A search over pressure for the wanted minimum direct gap of BN (zinc blende)

Here is the question. At which pressure does the minimum direct gap of BN (zinc blende) reach 8.807 eV, within 0.005 eV? We answer it with PBE calculations in CP2K 2026.2. Nothing between the listed points is computed. The available settings are 0, 2, 4, 6 and 8 GPa.

The search begins at 0 GPa, which gives 8.735 eV. At the extreme setting used first, the computed value is too low. The remaining settings lie on a single side, and 2 GPa is taken next. It gives 8.759 eV.

The last two runs define a straight line. That line reaches the target around 6.0 GPa. So we go to 6 GPa, which gives 8.808 eV. This is close enough to 8.807 eV. We are done, after three runs.